We seek the biaxial strain in the (0001) plane at which Ga2In2Se3S (P3m1) attains a band gap of 0.67 eV to within 0.02 eV, determining it through PBE+D3(BJ) calculations in Quantum ESPRESSO. Calculations are available only at -1.5, -1, -0.5 and 0 %, so the answer has to be drawn from these settings.

A calculation at 0 % provides the starting value of 0.42 eV. A value that is too low at the very end of the range leaves only the settings on one side to be tried, and the search accordingly moved to -0.5 %, where the result was 0.53 eV. Drawing a straight line through the last two points suggests roughly -1.14 %, so the run is made at the nearest setting, -1 %, which yields 0.63 eV. Since the change so far is in the right sense but too small, the calculation is repeated further along at -1.5 % and yields 0.73 eV. No available setting satisfies the target of 0.67 eV. The results for the adjacent settings -1.5 % and -1 % lie on either side of it without coming within the tolerance, and the nearer of them, -1 %, gives 0.63 eV. Interpolating linearly between the two suggests that the target would be reached at about -1.20 %.